Biaxial strain in the (100) plane as a control parameter for the strain normal to the plane of GeSnTeSe (Pmc2_1)

Aim of this experiment: find the biaxial strain in the (100) plane that brings the strain normal to the plane of GeSnTeSe (Pmc2_1) to 1.1 % (tolerance 0.1 %). Method: rev-vdW-DF2, as implemented in VASP. No settings other than -2, -1, +1 and +2 % can be used for a run.

We begin with +1 %, which yields -0.5 %. Known from physics: a crystal that is stretched in a plane usually gets thinner across it. With the current value too low, the search moves to -2 % and obtains 1.1 %. With this, the target of 1.1 % is met within the tolerance, and the search stops.